Matching a target heat capacity at 300 K within a set of crystals of three elements

We search 11 crystals of three elements for a crystal with a heat capacity at 300 K of 21.65 J/(K·mol of atoms), accepting deviations up to 0.30 J/(K·mol of atoms). Each candidate is calculated separately with PET-OMAD-S in UPET 0.3.1. The table below gives, for each candidate, the mean nearest-neighbour distance obtained in earlier calculations.

```
candidate         structure  mean nearest-neighbour distance (Å)
LaB2C2               P4/mbm                               1.7906
ZnNiAu2              P4/mmm                               2.7050
KRh2P2               I4/mmm                               2.5288
ZnBeSe2               P-4m2                               2.2937
SrBrF                P4/nmm                               2.7244
BaTaO3     cubic perovskite                               2.2061
ZnBe3Te4              P-43m                               2.4677
Mo3P2C                  R32                               2.3383
TaNb2B6                R-3m                               1.9971
Rb3KBr4               Pm-3m                               3.3906
SrAuSb             P6_3/mmc                               2.9530
```

Among crystals of three elements, a larger mean nearest-neighbour distance has in earlier results mostly gone together with a higher heat capacity at 300 K. The search uses this to decide which candidate to try. The calculation for SrAuSb, the first candidate, yields 24.72 J/(K·mol of atoms). Because the last result is too high, we move to KRh2P2, whose mean nearest-neighbour distance of 2.5288 Å is smaller. The calculation yields 22.92 J/(K·mol of atoms). By a straight line through the last two results, the target lies near a mean nearest-neighbour distance of 2.2295 Å. BaTaO3 comes closest among the rest (2.2061 Å) and gives 20.53 J/(K·mol of atoms). From the last two results on a straight line, the target lies at about 2.3573 Å in mean nearest-neighbour distance. The run on Mo3P2C (2.3383 Å) gives 20.48 J/(K·mol of atoms). The calculation for Mo3P2C does not follow the rule of thumb and leaves the value further from the target. The mean nearest-neighbour distance is therefore not the sole factor, and the search continues. To raise the value toward the target, a crystal with a larger mean nearest-neighbour distance is chosen next: ZnBe3Te4, at 2.4677 Å, which gives 21.65 J/(K·mol of atoms). That agrees with the target of 21.65 J/(K·mol of atoms) closely enough, so this is the crystal in question, and the search stops.